Search among sulfur-doped crystals that contain selenium for a given gap between filled and empty levels

Which of 12 sulfur-doped crystals that contain selenium has a gap between filled and empty levels of 0.661 eV within 0.040 eV? Gap between filled and empty levels is calculated one candidate at a time with rev-vdW-DF2 in VASP.

From previous calculations, the candidates have the following distances to the site's neighbours:

| candidate | crystal structure | defect | mean distance to neighbours (Å) |
|---|---|---|---|
| HgSe | P3_221 | S-doped, cell of 24 atoms | 2.454 |
| Mo4Te5Se3 | Pm | S-doped, cell of 24 atoms | 2.441 |
| Sb4Te5Se | R3m | S-doped, cell of 40 atoms | 2.739 |
| WMoTe3Se | P-3m1 | S-doped, cell of 36 atoms | 2.415 |
| GeSb2Te2Se2 | R3m | S-doped, cell of 28 atoms | 2.961 |
| AlSe | P-6m2 | S-doped, cell of 32 atoms | 2.353 |
| MoSe2 | R3m | S-doped, cell of 36 atoms | 2.413 |
| Bi2Sb2Te5Se | Cm | S-doped, cell of 30 atoms | 2.775 |
| BiSeI | Pnma | S-doped, cell of 24 atoms | 2.768 |
| WMoTe2Se2 | P3m1 | S-doped, cell of 24 atoms | 2.429 |
| Ga2TeSe | P6_3mc | S-doped, cell of 32 atoms | 2.434 |
| SiSe2 | Ibam | S-doped, cell of 36 atoms | 2.161 |

The search is guided by earlier results for sulfur-doped crystals that contain selenium: where the distance to the site's neighbours is larger, the gap between filled and empty levels is mostly smaller.

Candidate 1 is S-doped MoSe2, with a gap between filled and empty levels of 0.818 eV. Above the target, so a larger distance to the site's neighbours is tried next. S-doped HgSe, at 2.454 Å, gives 0.637 eV. This crystal is the one looked for, and the search ends here.